# Search among crystals of space group P-3m1 for a given minimum direct gap

I am looking for a crystal among 9 crystals of space group P-3m1 whose minimum direct gap is 4.560 eV, give or take 0.100 eV. Each candidate is calculated separately with LDA in GPAW 26.7.0. The geometries come from an earlier relaxation with PBEsol.

The mean atomic mass is already known for every candidate and is listed below.

```
candidate  mean atomic mass (u)
CaZn2P2                   46.56
Ce2ZrO6                   51.94
CaMg2Sb2                  66.44
Cs2SnF6                   55.39
Sc2GaN3                   33.61
ZrPb2O6                   66.85
Li2ZrN2                   26.62
ScGaCu2O4                 38.22
Sr2GeTe3                 105.11
```

Earlier results for crystals of space group P-3m1 show that those with a higher mean atomic mass mostly have a smaller minimum direct gap. This relation guides the choice among the candidates.

The first candidate is Sr2GeTe3, with a minimum direct gap of 0.939 eV. That is too low, so the next candidate should have a lower mean atomic mass. I chose Cs2SnF6, whose mean atomic mass is 55.39 u. It gives 5.395 eV. From the last two runs, a straight line reaches the target at a mean atomic mass of about 64.71 u. I took CaMg2Sb2 (66.44 u), the nearest one left, and got 1.301 eV. Result: no match. Based on the results so far and the search rule, the crystal I am looking for should have a mean atomic mass between 55.39 u and 66.44 u, but none of the untried candidates falls in that range. The closest was Cs2SnF6, at 5.395 eV. Total effort: three runs.